We search 13 crystals that contain nitrogen for one with a band gap of 2.098 eV, give or take 0.080 eV, running PBE in Quantum ESPRESSO 7.5 for one candidate at a time.

We already have the mean atomic mass of each candidate, listed here:

```
candidate            mean atomic mass (u)
TiPbN2 (R-3m)                       70.77
Hf3Ti5N8 (Pmmm)                     55.43
SrHfN2 (R-3m)                       73.53
Al2Ga2P3N (Cm)                      37.54
ScAlGaN3 (I4mm)                     30.61
Y2ScAlN4 (R3m)                      38.22
KAgN2O4 (Cm)                        29.87
Si2Ge3SnN8 (Pm)                     36.06
Mn3IrN (Pm-3m)                      74.21
ZrHf6TiN8 (Cm)                      82.63
Sc2AlGaIn2N6 (Pmm2)                 41.69
ZrCr3N4 (Cmmm)                      37.91
HfTi3N4 (C2/m)                      47.26
```

Within crystals that contain nitrogen, earlier results show that a higher mean atomic mass mostly means a smaller band gap. The search relies on this rule for these crystals only.

We begin the search at TiPbN2, which yields 0.000 eV. Below target, so a lower mean atomic mass is next: KAgN2O4 (29.87 u) gives 2.174 eV. That settles it. This crystal is the one sought, found after two runs.